Selecting one of the crystals of space group Fd-3m by its formation energy

Which of 12 crystals of space group Fd-3m has a formation energy of -0.584 eV/atom, within 0.090 eV/atom? The formation energy is calculated for one candidate at a time with PBEsol in VASP 6.6.1. Earlier calculations give the mean nearest-neighbour distance of each candidate, as listed below.

```
candidate,mean nearest-neighbour distance (Å)
Lu2Pb2O7,2.19
CoNi,2.45
ZrTe2,2.88
Hf3N4,2.10
RbRe2O6,2.06
CrS2,2.32
CdAg,2.87
InAg,2.98
LiZn,2.62
Ta2Zn2O7,2.02
La2Ti2O7,2.05
Co3S4,2.13
```

Among crystals of space group Fd-3m, a larger mean nearest-neighbour distance has mostly gone with a higher formation energy in earlier results, and the search uses this as a guide.

For the first candidate, Hf3N4, the result is -1.793 eV/atom. To bring the value up, a crystal with a larger mean nearest-neighbour distance is chosen: CoNi, at 2.45 Å. It gives 0.007 eV/atom. Joining the last two results with a straight line points to a mean nearest-neighbour distance of roughly 2.34 Å. Of those left, CrS2, at 2.32 Å, is nearest. It gives -0.560 eV/atom. Since the value is within the tolerance, this crystal is the answer, and no further crystals need to be checked.